Calculations with PET-OMAD-S in UPET are used to locate the biaxial strain in the (100) plane at which the strain normal to the plane of GaPb2SbO6 (P4/mmm) reaches -0.7 % to within 0.1 %. Runs are limited to -2, -1, +1 and +2 %, and no intermediate settings are available.

Starting at +2 %, we obtain -1.3 %. So far the value is too low. It is known that a crystal that is stretched in a plane usually gets thinner across it. The search therefore moves to -1 %, which gives 0.7 %. From the last two runs, a linear estimate puts the target at roughly +1.1 %. The run at +1 %, the nearest available setting, gives -0.7 %. The result is within the tolerance of the target value, so no further runs are needed.